Search among 13 crystals of two elements for a band gap of 1.56 eV, tolerance 0.20 eV. Method: TASK in VASP, one candidate per run. All geometries come from a prior relaxation with r2SCAN+rVV10. For every candidate, the mean atomic mass is known in advance. It is given below.

```
candidate,structure,mean atomic mass (u)
GeH4,P2_12_12_1,15.3
CdO,rock salt,64.2
BN,P6_3/mmc,12.4
PbS,rock salt,119.6
ZnS,rock salt,48.7
MoO3,P2_1/m,36.0
WTe2,P6_3/mmc,146.3
CaO,rock salt,28.0
PbO,P4/nmm,111.6
PbO,Pbcm,111.6
Ga2Se3,Pnma,75.3
HgS,rock salt,116.3
PbSe,P4/nmm,143.1
```

Guide for the choice: among crystals of two elements, a higher mean atomic mass has mostly come with a smaller band gap in earlier results. We start with Ga2Se3. Result: 2.19 eV. Above target. Next candidate: PbO (P4/nmm), whose mean atomic mass is higher at 111.6 u. Result: 2.46 eV. The run on PbO (P4/nmm) did not follow the mean atomic mass trend. The result moved away from the target. The search goes on. With the result too high, we turn to PbS, which has a higher mean atomic mass (119.6 u). Result: 1.44 eV. This crystal fits the target 1.56 eV. The search ends here, after three runs.